Calculations with PW91 in SIESTA 5.4.2 were run on one candidate at a time to find which of 16 crystals of space group Cm had a band gap of 0.293 eV, within 0.060 eV. All structures used here had been relaxed beforehand with PBE.

Each candidate is listed below with its mean atomic mass, which was known before the search.

```
candidate,mean atomic mass (u)
Ge3Sn5,101.43
Pd2GeBi,123.61
AlInO3,37.96
YAlGaN3,37.94
Si3Ge3Sn2,67.45
Si9Ge5,43.99
AlGa4As5,68.05
Ge2SnTe2Se,99.69
TaNbP2,83.95
Sc2Ge2Te4S,86.40
MgZnSn2O6,42.31
Al3Co2Ag2,59.22
KNaPt4Se3S3,97.96
Ge2Bi2Te4S,122.85
Co4NiRh,66.22
SiGe2Sn3N8,45.82
```

Among crystals of space group Cm, a higher mean atomic mass had mostly gone with a smaller band gap in earlier results, and the choice was guided by this.

The first candidate was Ge3Sn5, with a band gap of 0.000 eV.

The result was below the target, so the next candidate had a lower mean atomic mass. This was Sc2Ge2Te4S (86.40 u), which gave 0.618 eV.

A straight line through the last two results gave about 94.30 u for the mean atomic mass at the target. The candidate left closest to this was KNaPt4Se3S3, at 97.96 u, and it gave 1.002 eV.

Against the rule of thumb, the value for KNaPt4Se3S3 lay further from the target, so mean atomic mass was not all that counted. More candidates followed. To bring the value down toward the target, Ge2SnTe2Se was taken next for its higher mean atomic mass of 99.69 u. The result was 0.324 eV.

Its result lay close enough to the target of 0.293 eV, so this was the crystal that was looked for.